# Solution: choosing the strain along [11-20] under uniaxial stress that gives BN (P6_3/mmc) its wanted minimum direct gap

Problem: at which strain along [11-20] under uniaxial stress does the minimum direct gap of BN (P6_3/mmc) reach 3.25 eV, within 0.01 eV? Calculations with GFN1-xTB in tblite answer this. Results can be obtained for 0, +1, +2 and +3 %, and for no other settings.

The first run, at 0 %, gives 3.35 eV. At the outermost setting the value was already too high. The remaining settings therefore all lie on one side, and +2 % comes next, giving 3.29 eV. From the last two runs, a linear estimate gives about +3.3 %. Of the settings available, +3 % is nearest: 3.25 eV. The search therefore ends here, after three runs, with a result close enough to 3.25 eV.